Worked example: searching crystals of three elements for a given band gap

Using the unnamed code and r2SCAN+D3(BJ)-ATM, the band gap of 11 crystals of three elements is calculated candidate by candidate until one reaches 2.1 eV within 0.2 eV.

Before starting, we collect the formation energy of each candidate from earlier calculations in a table.

| candidate | formation energy (eV/atom) |
|---|---|
| CsCd4P3 (R-3m) | -0.29 |
| YTaO4 (C2/c) | -3.59 |
| RuWN2 (P3m1) | 0.05 |
| MgGeAs2 (I-42d) | -0.35 |
| B6PN5 (Cm) | -0.84 |
| WSiGe (I4mm) | -0.11 |
| SbI3F8 (P-1) | -1.79 |
| SrCu2S2 (I4/mmm) | -1.13 |
| Sc4InN5 (I4/m) | -1.78 |
| Zr4HfO10 (Immm) | -3.73 |
| Al3As2P (Cmc2_1) | -0.64 |

Among crystals of three elements, earlier results show that the band gap is mostly smaller where the formation energy is higher. This rule guides the search. We begin with MgGeAs2 and obtain 1.3 eV. As the value falls short of the target, the next candidate should have a lower formation energy. This is SrCu2S2, at -1.13 eV/atom, which gives 1.3 eV. Too low, then. Next is SbI3F8, whose formation energy of -1.79 eV/atom is lower, and it yields 2.0 eV. With this crystal the search ends after three runs.